Among 12 crystals of four elements, which reaches a volume per atom of 29.8 Å³ to within 0.7 Å³? Calculations with Quantum ESPRESSO at the PBE level, one crystal at a time, decide it. Listed below is the mean atomic mass of each candidate, already known:

\begin{tabular}{lrr}
\hline
candidate & structure & mean atomic mass (u) \\
\hline
ZrHfPb2O6 & Cm & 78.01 \\
K2LuAgCl6 & Fm-3m & 57.37 \\
Li2NbOF5 & P3\_1 & 24.20 \\
Ag2GePbSe4 & I-4 & 101.43 \\
ZrHfGe2O8 & I-4m2 & 45.25 \\
Ga5SbAs2P2 & R3m & 68.22 \\
YTaN2F2 & P-4m2 & 55.98 \\
MgMnSeO & Cm & 43.55 \\
CdHg2Te2Se & I-4m2 & 141.29 \\
ZrHfTi2Si4 & Pm & 59.72 \\
BaCuRuAs2 & I-4m2 & 90.36 \\
BaSn2PbO6 & P4/mmm & 67.79 \\
\hline
\end{tabular}

Earlier results for crystals of four elements show that those with a higher mean atomic mass mostly have a larger volume per atom, which guides the choice.

We start with BaSn2PbO6, which gives 14.3 Å³. Below the target, hence CdHg2Te2Se next, whose mean atomic mass of 141.29 u is higher. Result: 34.7 Å³. Above the target, hence BaCuRuAs2 next, whose mean atomic mass of 90.36 u is lower. Result: 21.7 Å³. Too low. Next is Ag2GePbSe4, with the higher mean atomic mass of 101.43 u, giving 29.7 Å³. That is within tolerance. This crystal is the one looked for, and the search ends.